The goal here is to find, among 10 crystals that contain bismuth, a crystal with a formation energy of -0.9246 eV/atom, within 0.0800 eV/atom. Each candidate is calculated separately with SevenNet-l3i5 in SevenNet.

The volume per atom of each candidate is known from earlier calculations and is listed below.

| candidate | structure | volume per atom (Å³) |
|---|---|---|
| ScBiO3 | Cm | 14.37 |
| In2BiSe4 | P4/nnc | 32.38 |
| YPdBi | half-Heusler | 25.51 |
| KHf2BiO6 | Amm2 | 14.41 |
| AgBi2 | P6/mmm | 29.10 |
| CdBiO3 | R3 | 15.15 |
| Ba2TaBiO6 | I4/m | 16.24 |
| BaBiO3 | C2/m | 17.23 |
| AlBiO3 | R-3c | 11.02 |
| LiTi2BiO6 | R3 | 11.79 |

For crystals that contain bismuth, a larger volume per atom has mostly gone together with a higher formation energy in earlier results, and this helps us decide which candidate to try.

For BaBiO3, the first candidate, the calculated formation energy is -1.8249 eV/atom. Too low. The next choice is YPdBi, with a larger volume per atom of 25.51 Å³, and it yields -0.9484 eV/atom. This result meets the tolerance, so this crystal is the one we wanted.